The question was at which pressure RuPBr (P-6m2) would have a maximum atomic spin moment of 2.690 μB, to within 0.006 μB. Calculations with rVV10 in the unnamed plane-wave code were used to answer it. For this question, the available settings were 0, 0.5, 1 and 1.5 GPa, and each run used one of these values.

A first run was made at 1 GPa. It gave 2.672 μB. The value was below the target. Since one run could not show the direction, a second run was made at 1.5 GPa, which gave 2.646 μB. A linear estimate from the last two runs put the target at about 0.65 GPa. The closest setting available was 0.5 GPa, and the run there gave 2.702 μB. The search ended without a suitable setting. The target of 2.690 μB lay between the results for 0.5 GPa and 1 GPa, which are neighbouring settings, but neither result was within the tolerance. The closer one was 0.5 GPa, with 2.702 μB, and a straight line between the two results reached the target at about 0.70 GPa.

The table below gives every run that was made, in the order in which it was done.

| pressure (GPa) | max. spin moment of an atom (μB) |
|---|---|
| 1 | 2.672 |
| 1.5 | 2.646 |
| 0.5 | 2.702 |